At which pressure does CaSn2PbO6 (Pmm2) attain a band gap of 1.919 eV (tolerance 0.040 eV)? This is addressed with LDA calculations performed in GPAW. The calculations used structures relaxed at the r2SCAN level. Calculations are available only at the following settings: 0, 3, 6 and 12 GPa.

The first run, at 0 GPa, gives 1.058 eV. With the first result, obtained at the end of the range, lying below the target, the remaining candidates all lie on one side. 3 GPa follows and yields 1.288 eV. Taking the last two results as linear gives about 11.2 GPa for the target. The nearest available setting is 12 GPa, with 1.917 eV. This meets the target of 1.919 eV within tolerance, and the search stops.

The complete run sequence, in order of execution, is given below.

| pressure (GPa) | band gap (eV) |
|---|---|
| 0 | 1.058 |
| 3 | 1.288 |
| 12 | 1.917 |